The question was which of 13 crystals of two elements has a volume per atom of 13.572 Å³, within 0.600 Å³. The volume per atom was calculated with PBE in the unnamed plane-wave code, for one candidate at a time.

The candidates are listed below together with their mean atomic mass, known from before.

```
candidate           mean atomic mass (u)
GaN (P4/mmm)                       41.87
FeNi3 (Cu3Au type)                 57.98
ZnSe3 (Im-3m)                      75.57
BeH4 (Im-3m)                        2.61
CdTe (Pnma)                       120.00
LiBr (NiAs type)                   43.42
Mg2O (R-3m)                        21.54
TaAs (wurtzite)                   127.94
AlSe4 (I4/mmm)                     68.57
RhRu2 (P6_3/mmc)                  101.68
Cu5Mo (P6/mmm)                     68.95
PdRh2 (fluorite)                  104.08
TaSi6 (Fm-3m)                      49.92
```

For crystals of two elements, a higher mean atomic mass has been found in earlier results to go mostly with a larger volume per atom. The choice was guided by this.

For PdRh2, the first candidate, the volume per atom came out as 17.183 Å³. Too high a result was obtained, and the next candidate, RhRu2, was picked for its lower mean atomic mass of 101.68 u. Its result is 13.901 Å³. This crystal is therefore the one that was looked for, and the search was ended there.